### Search over biaxial strain in the (001) plane for the volume per atom of Li2MnCoP2 (P-4m2)

Search over biaxial strain in the (001) plane for Li2MnCoP2 (P-4m2). Goal: volume per atom = 13.53 Å³ within 0.01 Å³. Runs: MACE-MPA-0, MACE. Runs are available only at -1, -0.5, 0, +0.5 and +1 %.

Start at 0 %. Result: 13.41 Å³.

The result is too low, and stretching a crystal usually gives it more volume. That points to +1 %, which was run next and gives 13.53 Å³. That meets the tolerance. No further runs needed.